We look for the pressure that gives Ni2SiGe (P2_1/m) a volume per atom of 12.651 Å³, within 0.030 Å³. Each run is a PBE calculation in the unnamed code. Runs were possible at a fixed set of settings only. These were 0, 2, 4, 6 and 8 GPa.

The first run is at 0 GPa. It gives 12.984 Å³. The search tries 4 GPa next and gets 12.656 Å³. The reason for this choice is simple. The value was too high, and pressure lowers the volume per atom. The target is reached, and the search ends after two runs.